The question is which share of Ga replaced by Tl gives Ga5In3C6 (Pm) a lattice parameter b of 3.73 Å, allowing 0.02 Å. It is settled by r2SCAN calculations in VASP. The data cover the settings 0, 20, 60, 80 and 100 % and no others.

A first calculation at 20 % returns 3.51 Å.

This is too low. A single run does not show which way to go, so a second run is made at 0 %. It gives 3.46 Å.

The direction was wrong. At 80 %, on the other side, the result is 3.73 Å.

With that, the result lies within the tolerance, and the search stops after three runs.